This memo describes a search among 13 crystals of three elements for one with a bulk modulus of 187.8 GPa, within 7.0 GPa. Candidates are calculated one by one with PBE in VASP. For each candidate, the mean nearest-neighbour distance is already known from previous calculations and is listed below.

```
candidate                  mean nearest-neighbour distance (Å)
InNi4Sb (P-6m2)                                          2.532
HfWO4 (P4/mmm)                                           2.154
CoNiPd (I4mm)                                            2.513
Sc3AlN4 (P-6m2)                                          2.108
In4SbP3 (Amm2)                                           2.617
TaZnO3 (cubic perovskite)                                2.162
Ga2In3As5 (Cm)                                           2.547
K6ZnTe4 (P6_3mc)                                         3.179
LiAg3Cl4 (P-43m)                                         2.486
La3AlB (Pm-3m)                                           2.865
Al5As2P3 (I-4m2)                                         2.411
ZnSiO3 (R-3)                                             1.834
K2ReI6 (Fm-3m)                                           3.038
```

For crystals of three elements, earlier results indicate that the bulk modulus is mostly lower where the mean nearest-neighbour distance is larger. This trend is used to select the next candidate.

For InNi4Sb, the first candidate, the calculated bulk modulus is 143.7 GPa. With the result too low, a candidate with a smaller mean nearest-neighbour distance is selected, namely Al5As2P3 at 2.411 Å. It yields 76.4 GPa. The value for Al5As2P3 departs from the target in the direction opposite to that expected. Factors other than the mean nearest-neighbour distance are therefore involved. The search is continued. Since the result falls short of the target, the next candidate should have a smaller mean nearest-neighbour distance. This is ZnSiO3 (1.834 Å), which gives 181.1 GPa. This is the crystal that was sought, and the search ends.